The task is to find the biaxial strain in the (001) plane that gives ZnPdRuPb (P4mm) a volume per atom of 16.28 Å³. The result may differ from the target by 0.02 Å³. Each run uses PBEsol in the unnamed plane-wave code. The only settings that can be computed are -1.6, -0.8, 0, +0.8 and +1.6 %.

The first run is at 0 %. It gives 16.04 Å³. The current value is too low. From physics, stretching a crystal usually gives it more volume. The search therefore moves to +0.8 %. This run gives 16.16 Å³. Drawing a straight line through the last two results gives about +1.60 % for the target. The nearest setting available is +1.6 %. It yields 16.29 Å³. The result falls inside the tolerance. The search is complete.